# Which of the crystals that contain aluminium has the formation energy I want?

My aim was a crystal with a formation energy of -0.13 eV/atom, within 0.02 eV/atom, chosen from 11 crystals that contain aluminium. I calculated each candidate's formation energy in turn with PBE+D3 in CP2K. I started from earlier calculations, which provide the mean nearest-neighbour distance of every candidate, as listed below.

| candidate | structure | mean nearest-neighbour distance (Å) |
|---|---|---|
| AlIn2Sb2As | P3m1 | 2.68 |
| Al2In4Sb3As3 | Pmm2 | 2.66 |
| AlGaInP3 | P3m1 | 2.41 |
| AlGa2BiAs2 | I-4m2 | 2.54 |
| Al4SbAs3 | P3m1 | 2.50 |
| LiAlBr4 | P-4m2 | 2.50 |
| AlP | zinc blende | 2.37 |
| Al5Cd | P2/m | 2.81 |
| Al2Ga3Sb3As2 | Imm2 | 2.54 |
| AlIn7Sb7As | Pm | 2.77 |
| Al2SbP2N | I-4m2 | 2.21 |

For crystals that contain aluminium, earlier results show a clear tendency: a larger mean nearest-neighbour distance mostly comes with a higher formation energy. I let this guide the choice.

I started with Al5Cd, which gives 0.06 eV/atom. The value is too high, so the next candidate has a smaller mean nearest-neighbour distance: AlIn2Sb2As, at 2.68 Å, giving -0.17 eV/atom. The result is below the target, so I picked AlIn7Sb7As, whose mean nearest-neighbour distance is larger at 2.77 Å. It gives -0.13 eV/atom. This crystal fits the target of -0.13 eV/atom, and I stopped there after three runs.